For TiO2 (C2/m), I searched for the biaxial strain in the (001) plane that gives a minimum direct gap of 2.832 eV, within 0.007 eV. The runs used PBEsol in VASP 6.6.1. The settings available to me are 0, +0.8, +1.6 and +2.4 %, and nothing in between.

The first run, at +1.6 %, gives 2.866 eV. The value is above the target. With a single run the direction is unclear, so I tried +2.4 %. That gives 2.832 eV. This one is within the tolerance. The search is finished.